The question considered here is which strain along [010] under uniaxial stress gives Hf2TiVO8 (Pmm2) a volume per atom of 12.49 Å³, to within 0.01 Å³. It is answered with r2SCAN calculations carried out in VASP. The set of settings at which calculations were possible is limited to -1.6, -0.8, 0, +0.8 and +1.6 %.

At +1.6 %, the initial run yields 12.58 Å³. Given that the present result is too high, and given that stretching a crystal usually gives it more volume, the appropriate next setting is +0.8 %. It gives 12.53 Å³. Drawing a straight line through the two most recent results suggests about +0.16 %. The run is therefore made at 0 %, the nearest available setting, and yields 12.49 Å³. This value meets the target of 12.49 Å³ within the tolerance, so no further runs are required.